The target is a change in volume per atom of −1.731 % for ScGaO3 (R3c), with an accepted deviation of 0.200 %. The required pressure is found from a series of CHGNet 0.3.0 calculations in the chgnet package. Only the settings 2.5, 5, 7.5 and 10 GPa are available for runs.

Starting at 5 GPa, the first result is −3.076 %. With the value too low and the direction unknown, the next run is placed at 7.5 GPa, where −4.268 % is found. A straight line through the last two runs reaches the target at about 2.2 GPa. The nearest available setting, 2.5 GPa, is used next and gives −1.648 %. With this result inside the tolerance, the search is complete after three runs.